**Biaxial strain in its plane as a control on the electron affinity of GeSn2Se6 (single layer)**

The question here concerns GeSn2Se6 (single layer): for what biaxial strain in its plane is its electron affinity equal to 5.330 eV, within 0.005 eV? I address it with PBEsol, as implemented in GPAW with local orbitals. The atomic positions and cell shapes are those obtained by an earlier relaxation with r2SCAN. The available data are limited to the settings -1, -0.5, 0, +0.5 and +1 %.

I started the search at -1 %, where the value comes out as 5.250 eV. I began at one end of the range of settings, and the result there was too low. All remaining candidates lie on the opposite side, so the second run uses 0 %. It gives 5.302 eV. A linear estimate from the last two results places the target near +0.54 %. I therefore ran at +0.5 %, the closest setting available, which gives 5.327 eV. That is close enough to 5.330 eV, and the search is complete.